Data on SiGe9 (I-4m2): shear strain between [001] and [110] and the resulting mean nearest-neighbour distance

At which shear strain between [001] and [110] does the mean nearest-neighbour distance of SiGe9 (I-4m2) come to 2.427 Å, within 0.001 Å? Calculations with Tersoff in LAMMPS are used to answer this. Calculations are available only at the following settings: 0, +1.12, +2.25 and +3.38 %.

At 0 %, the first run yields 2.436 Å. With the first value too high at an end of the available range, all remaining settings lie on one side of it. Next comes +2.25 %, at which the result is 2.427 Å. This value is acceptable, being within the tolerance, and the search concludes with two runs in all.